At which biaxial strain in the (001) plane does the volume per atom of TiWO5 (Pmc2_1) reach 16.88 Å³, within 0.06 Å³? Runs with PBE in VASP answer this. Only the settings -2, -1, 0, +1 and +2 % are available for calculation, and no values in between can be run.

The first run, at 0 %, gives 16.58 Å³. It is known that stretching a crystal usually gives it more volume. Because the current value is too low, the next run used +1 % and obtained 16.84 Å³. This is within the tolerance. The search is complete after two runs.